Using PBE in Quantum ESPRESSO, the Debye temperature is calculated for one candidate after another, in order to find which of 9 crystals of two elements reaches 108.02 K within 10.00 K. The table below lists the mean nearest-neighbour distance of each candidate, as obtained in earlier calculations.

| candidate | structure | mean nearest-neighbour distance (Å) |
|---|---|---|
| TlBr | rock salt | 3.377 |
| SiGe | P3m1 | 2.415 |
| CaSi2 | P4_332 | 2.614 |
| TaW | CsCl type | 2.807 |
| BaTe | rock salt | 3.535 |
| AgAu | P4/mmm | 2.926 |
| InN | wurtzite | 2.180 |
| NbV | CsCl type | 2.743 |
| AlF3 | R-3c | 1.826 |

The choice is guided by earlier results for crystals of two elements: where the mean nearest-neighbour distance is larger, the Debye temperature mostly takes a smaller value.

1. The first candidate is NbV, whose Debye temperature comes out as 229.20 K.
2. The value is too high. Taking AgAu next, whose mean nearest-neighbour distance is 2.926 Å and thus larger, gives 179.88 K.
3. A straight line through the last two results puts the target at a mean nearest-neighbour distance of about 3.193 Å. Of the crystals left, TlBr comes nearest, with 3.377 Å. It gives 101.67 K.

This crystal therefore satisfies the condition, and the search ends after three runs.